We want the share of Sb replaced by As at which AlGaIn2Sb4 (Pmm2) has an estimated Vickers hardness of 3.56 GPa, to within 0.05 GPa. To find it we run PET-OMat-S in UPET at several settings. Only 0, 25, 50 and 75 % are available as settings for a run.

Our first setting is 0 %. It gives 3.28 GPa. The first run sat at one end of the available range and came out too low, so only settings on one side remain. The next run uses 50 % and gives 3.90 GPa.

A linear estimate from the last two runs points to about 23 %. We run at the closest available setting, 25 %, and get 3.57 GPa. That is close enough to 3.56 GPa to count, so the search ends after three runs.